The question addressed here is at which biaxial strain in the (001) plane the density of GeO2 (rutile) comes to 6.03 g/cm³ within 0.02 g/cm³. Calculations with CHGNet 0.3.0 in the chgnet package provide the answer. Runs can be carried out at -2, -1, 0, +1 and +2 %, and at no other setting.

Starting at 0 %, the calculation returns 5.95 g/cm³. It is known that stretching a crystal usually lowers its density. As the result so far is too low, the search moves to −1 %, where the value is 6.03 g/cm³. The target of 6.03 g/cm³ is thereby met within the tolerance, and the search ends after two runs.